### Target surface energy among films that contain indium

The aim is to find, among 13 films that contain indium, a crystal whose surface energy is 0.828 J/m² within 0.100 J/m². Each candidate is calculated in turn with PBEsol in Quantum ESPRESSO 7.5.

We list the mean nearest-neighbour distance of the candidates in the table below. The values are taken from earlier calculations.

| candidate | crystal structure | film | mean nearest-neighbour distance (Å) |
|---|---|---|---|
| AlInO3(100) | C2/m | 18.9 Å | 1.8466 |
| MgTiIn2N4(11-20) | P-6m2 | 8.8 Å | 2.0094 |
| Sc5InN6(100) | C2/m | 4.8 Å | 2.1951 |
| In2Au3Sb(010) | C2/m | 7.9 Å | 2.8408 |
| In2Bi(11-20) | P6_3/mmc | 5.4 Å | 3.1678 |
| TiIn(110) | P4/mmm | 8.4 Å | 2.8861 |
| InAg(11-20) | P3m1 | 7.8 Å | 2.7865 |
| CsInTe3(010) | P2_1/c | 19.9 Å | 2.9954 |
| In5Sb3P2(100) | Imm2 | 4.4 Å | 2.5850 |
| Sc2InN3(10-10) | P-3m1 | 8.4 Å | 2.0785 |
| GaInN2(10-10) | R-3m | 4.5 Å | 1.9766 |
| InS(010) | Pnnm | 16.0 Å | 2.5553 |
| ScInN2(010) | Pna2_1 | 7.0 Å | 2.0446 |

We rely on a trend found in earlier results for films that contain indium. A larger mean nearest-neighbour distance there mostly comes with a lower surface energy. This trend informs which candidate to try. The first calculation, for Sc5InN6(100), gives 3.163 J/m². Since the value is too high, In2Bi(11-20) is taken next for its larger mean nearest-neighbour distance of 3.1678 Å. The result is 0.367 J/m². A straight line through the last two results puts the target at a mean nearest-neighbour distance of about 3.0074 Å. Of the remaining candidates, CsInTe3(010) comes nearest, with 2.9954 Å. It gives 0.104 J/m². The value for CsInTe3(010) went the wrong way. This shows that the mean nearest-neighbour distance is not the only factor. Since the value is too low, In5Sb3P2(100) is taken next for its smaller mean nearest-neighbour distance of 2.5850 Å. The result is 0.415 J/m². The result is below the target. A smaller mean nearest-neighbour distance is chosen next: InS(010), with 2.5553 Å, which gives 0.782 J/m². The result agrees with the target of 0.828 J/m² within the tolerance. This crystal is the one looked for.